The question here is which of 12 crystals that contain silver has a band gap of 4.3 eV, within 0.2 eV, where the band gap is calculated with HSE06 in the unnamed plane-wave code one candidate at a time. The crystal structures used here had been relaxed beforehand with PBEsol.

We already have the mean atomic mass for all candidates, and it is listed here.

```
candidate,mean atomic mass (u)
Cu2AgPt (P4mm),108
Li3Ag5O4 (C2/m),52
CoAgO2 (P6_3/mmc),50
AgPtMo6 (Pm-3),110
Al2TlAgF8 (I4/mmm),43
Ag2AuSn (P3m1),133
CuAgI2 (P3m1),106
MnAg6O4 (P6_3mc),70
Sc2Ag2TeSe3 (Fmm2),84
TlAgTe (Pnma),147
InAgO2 (R-3m),64
Na3LiAgBr2Cl3 (Imm2),45
```

For crystals that contain silver, earlier results suggest that the mean atomic mass and the band gap mostly move in opposite directions, so those with a higher mean atomic mass tend to have a smaller band gap. This guides the choice.

A first calculation for Sc2Ag2TeSe3 gives a band gap of 2.1 eV.

Below target. A candidate with a lower mean atomic mass is taken: Al2TlAgF8, mean atomic mass = 43 u, giving 4.4 eV.

Since the result agrees with the target value, 4.3 eV, within the tolerance, this is the crystal we wanted.